For CdTe (zinc blende), we seek the shear strain between [110] and [001] that yields a mean nearest-neighbour distance of 2.7897 Å to within 0.0005 Å, by means of LDA calculations in CP2K. The settings considered here are limited to 0, +1.5, +3 and +4.5 %.

Starting at 0 %, we obtain 2.7932 Å.

With the extreme setting yielding an excessive value in the first run, the remaining candidates all lie on a single side. The subsequent calculation at +3 % returns 2.7859 Å.

A straight line through the last two runs reaches the target at approximately +1.4 %. The nearest available setting, +1.5 %, gives 2.7894 Å.

As this matches 2.7897 Å within the tolerance, the procedure is complete after three runs.